Memo: elastic constant C33 requirement and candidate selection among crystals that contain tungsten

Target: an elastic constant C33 of 54.3 GPa, within 0.3 GPa, among 8 crystals that contain tungsten. Each candidate is calculated in turn with rev-vdW-DF2 in VASP 6.6.1.

For each candidate, the formation energy is already known from earlier calculations:

```
candidate  structure  formation energy (eV/atom)
WSnSe4         P-6m2                       −0.21
WS2              R3m                       −0.97
ReWTe4         P-6m2                        0.09
WMoSe4         P-6m2                       −0.62
WMoO4          P-6m2                       −2.07
WMoTe4         P-6m2                       −0.15
WMoS4          P-6m2                       −1.00
TaWTe4         P-6m2                       −0.16
```

Among crystals that contain tungsten, a higher formation energy has mostly gone with a lower elastic constant C33 in earlier results, and the search uses this as a guide.

A first calculation for WMoTe4 returns 46.7 GPa. The value is below target. A lower formation energy should help, so WMoS4 (formation energy −1.00 eV/atom) was run next and gives 52.8 GPa. With the result too low, the search moves to WMoO4, whose formation energy is −2.07 eV/atom, a lower value. It yields 54.2 GPa. Target of 54.3 GPa met. This crystal is the one the search was after.